**The maximum zone-centre phonon frequency without LO shift of P3N5 (Imm2) as a function of biaxial strain in the (001) plane**

The task is to find the biaxial strain in the (001) plane at which P3N5 (Imm2) has a maximum zone-centre phonon frequency without LO shift of 1154.0 cm⁻¹, to within 2.0 cm⁻¹. Calculations with PBEsol, run in VASP, are used for this. For this question, the available settings are -2.4, -1.2, 0, +1.2 and +2.4 % only.

The search starts at 0 %. The result there is 1164.5 cm⁻¹.

The value is too high. To learn which way it moves, a second run is made at -2.4 %, and the result is 1182.5 cm⁻¹.

A straight line through the last two points puts the target near +1.4 %. We run at +1.2 %, the nearest available setting, and obtain 1153.9 cm⁻¹.

This meets the target of 1154.0 cm⁻¹ within the tolerance. The search is complete.